### Tuning the mean nearest-neighbour distance of BN (wurtzite) by thickness of a film with (11-20) faces

At which thickness of a film with (11-20) faces does the mean nearest-neighbour distance of BN (wurtzite) reach 1.4953 Å, within 0.0030 Å? This was determined by r2SCAN calculations in the unnamed code. Runs can be carried out at 5.1, 7.7, 10.2 and 12.8 Å and at no other settings.

The first run, at 10.2 Å, gives 1.5102 Å. The value is too high. To establish which way to move, a further run is made at 12.8 Å, with the result 1.5203 Å. Reversing direction to 5.1 Å gives 1.4601 Å, as the previous step had led away from the target. The next setting, 7.7 Å, lies between 5.1 Å and 10.2 Å, whose results straddle the target. It gives 1.4935 Å. This agrees with the target of 1.4953 Å within the tolerance, and the search ends after four runs.